A search of crystals of space group P3m1 that contain antimony for a given minimum optical phonon frequency

Among 9 crystals of space group P3m1 that contain antimony, one is to be found whose minimum optical phonon frequency equals 56.7 cm⁻¹ within a tolerance of 2.0 cm⁻¹. The candidates are calculated one after another, with r2SCAN in the unnamed plane-wave code. The volume per atom of each candidate is known from earlier calculations and is listed in the table below.

```json
[
  {"candidate": "In6SbP5", "volume per atom (Å³)": 27.227},
  {"candidate": "Al3Ga3SbAs5", "volume per atom (Å³)": 23.785},
  {"candidate": "CuPdSnSb", "volume per atom (Å³)": 19.619},
  {"candidate": "In3SbAsP", "volume per atom (Å³)": 29.707},
  {"candidate": "Al6SbAs3P2", "volume per atom (Å³)": 23.078},
  {"candidate": "AlIn2Sb2As", "volume per atom (Å³)": 30.926},
  {"candidate": "BSbP2", "volume per atom (Å³)": 20.332},
  {"candidate": "Ga6SbAs3P2", "volume per atom (Å³)": 22.854},
  {"candidate": "InAlSb2", "volume per atom (Å³)": 32.245}
]
```

For crystals of space group P3m1 that contain antimony, earlier results indicate that the minimum optical phonon frequency is mostly lower where the volume per atom is larger. This trend is used in choosing the next candidate.

For Ga6SbAs3P2, taken first, the minimum optical phonon frequency comes out as 37.5 cm⁻¹. This is too low, so a crystal with a smaller volume per atom is taken next: CuPdSnSb, whose volume per atom is 19.619 Å³. It gives 103.1 cm⁻¹. This is too high, so a crystal with a larger volume per atom is taken next: BSbP2, whose volume per atom is 20.332 Å³. It gives 84.9 cm⁻¹. On the basis of the results obtained and the rule used to guide the search, the required crystal is expected to have a volume per atom between 20.332 Å³ and 22.854 Å³. None of the candidates not yet calculated falls within this interval. The closest value found is that of Ga6SbAs3P2, 37.5 cm⁻¹, and the search is therefore ended after three runs.